At which share of F replaced by H does the lattice parameter a of CaF2 (fluorite) come to 5.3752 Å? The tolerance is 0.0020 Å. Runs are done with PBEsol in GPAW 26.7.0. The available settings are 0, 37.5, 50, 87.5 and 100 %. No others can be run.

Run 1, at 37.5 %: 5.4067 Å. This is too high. One run does not show which way to go, so a second run is made at 87.5 %. It gives 5.3794 Å.

Drawing a straight line through the two latest runs points to about 95 %. So the next run is at 100 %, which gives 5.3694 Å. The search ends without a match. Settings 87.5 % and 100 % bracket the target of 5.3752 Å. Neither is close enough. 87.5 % comes closest, with 5.3794 Å. Interpolating between the two gives about 93 %.